Calculations with HSE06 in VASP are used to identify which of 10 crystals that contain selenium has a minimum direct gap of 0.549 eV, within 0.080 eV. The candidates are treated one at a time. For each candidate, the formation energy has been obtained in earlier calculations. These values are as follows.

```
candidate   structure  formation energy (eV/atom)
Ba5TeSe4         I4/m                     -2.2379
MgZnSe2         I-42d                     -1.1340
AlGaAg2Se4        I-4                     -0.6826
Pt8SeS7            P1                     -0.5695
MgPb2SeS2      I4/mmm                     -0.8184
AlHgSbSe          R3m                     -0.3871
MgGe2SeS2      I4/mmm                     -0.5467
Zn4CdSe3S2      I-4m2                     -0.8539
Ba4BiPSe         I4mm                     -1.1783
InCd2AgSe4      I-42m                     -0.6569
```

Earlier results for crystals that contain selenium show that those with a higher formation energy mostly have a smaller minimum direct gap. This guides the choice of candidates.

The search begins with AlGaAg2Se4, which gives 1.893 eV. Since the value is too high, a candidate with a higher formation energy follows, namely AlHgSbSe with -0.3871 eV/atom. The calculation gives 0.534 eV. This crystal is therefore the one sought, and the search ends.